The task is to find the thickness of a film with (101) faces at which the electron affinity of TiO2 (I4_1/amd) reaches 4.530 eV, within 0.020 eV. HSE06 calculations in VASP provide the answer. We can run calculations only at 3.5, 7, 10.5 and 14 Å.

The search begins at 7 Å, which gives 4.260 eV. The value falls short of the target. A single run gives no direction, so we try 3.5 Å next and get 4.092 eV. That moves away from the target, so we switch to 10.5 Å on the other side and get 4.419 eV. The last step goes the right way but not far enough, so the next run moves on to 14 Å. It gives 4.520 eV. This is close enough to 4.530 eV to meet the tolerance, so no further runs follow.